The search covers 8 sheets that contain magnesium and looks for an electron affinity of 1.689 eV within 0.100 eV. Each candidate is calculated in turn with rev-vdW-DF2 in Quantum ESPRESSO 7.5.

From earlier calculations, the candidates have the following values of band gap:

| candidate | form | band gap (eV) |
|---|---|---|
| MgCl2 | 4 layers | 5.54 |
| MgSnO2 | 3 layers | 1.28 |
| MgSn2O3 | single layer | 2.08 |
| MgH2O2 | 2 layers | 3.02 |
| MgSnP2S6 | 2 layers | 1.74 |
| MgIn2Se4 | single layer | 0.69 |
| Mg2H2O3 | single layer | 2.49 |
| Mg2Al2Se5 | 2 layers | 1.29 |

In earlier results on sheets that contain magnesium, band gaps and electron affinities mostly move in opposite directions, a larger band gap going with a smaller electron affinity. The search relies on this.

The first candidate is MgSnO2, with an electron affinity of 3.860 eV. This is too high, so the next candidate has a larger band gap: MgH2O2, with 3.02 eV. It gives 1.644 eV. This crystal is the match, found after two runs.